The aim is to find the pressure at which KTaO3 (cubic perovskite) has a bulk modulus of 210 GPa, within 2 GPa. Each run is a PBEsol calculation in Quantum ESPRESSO. Only 0, 2, 4 and 6 GPa are possible as settings for the runs.

Starting at 6 GPa, the calculation gives 231 GPa. The first run used a setting at one end of the range, and its result was too high. Only settings on one side of it remain. The next run uses 4 GPa and gives 223 GPa.

A straight line through the last two points crosses the target at about 0.8 GPa. Of the available settings, 0 GPa is nearest. It gives 205 GPa. A straight line through the last two runs reaches the target at about 1.1 GPa. The nearest available setting is 2 GPa, which gives 214 GPa. The target of 210 GPa lies between the results for 0 GPa and 2 GPa, which are neighbouring settings. Neither result is within the tolerance. The closer one is 2 GPa, with 214 GPa. A straight line between the two results reaches the target at about 1.1 GPa.